Finding the share of Nb replaced by Zr that gives SrNbO3 (cubic perovskite) a chosen lattice parameter a

The aim is to find the share of Nb replaced by Zr that brings the lattice parameter a of SrNbO3 (cubic perovskite) to 4.0373 Å, to within 0.0050 Å. Calculations use r2SCAN in the unnamed code. The available settings are 0, 33.3, 66.7 and 100 %, and runs are limited to these.

First, at 33.3 %: 4.0731 Å. This lies above the target. A second run at 66.7 % sets the direction and gives 4.1104 Å. From a straight line through the two latest results, the target should lie near 1 %. The closest setting, 0 %, gives 4.0375 Å. After three runs, 0 % gives 4.0375 Å, which meets the target of 4.0373 Å.